The aim here is a volume per atom of 10.96 Å³ for Ta2WMo3C6 (Cm), accurate to 0.01 Å³, and the setting to vary is the strain along [001] under uniaxial stress. All runs use PET-OMat-S in UPET. We should keep in mind that runs can only be made at the following settings: 0, +1.5, +3 and +4.5 %.

Starting at 0 %, we find 10.77 Å³.

The value so far is too low. Since stretching a crystal usually gives it more volume, the next setting should lie on the side this indicates, and so we take +3 %, which gives 10.89 Å³.

From a linear estimate based on the last two runs, the target should lie near +4.7 %. The run at +4.5 %, as close as the settings allow, gives 10.95 Å³.

That meets the tolerance, and we can stop after three runs.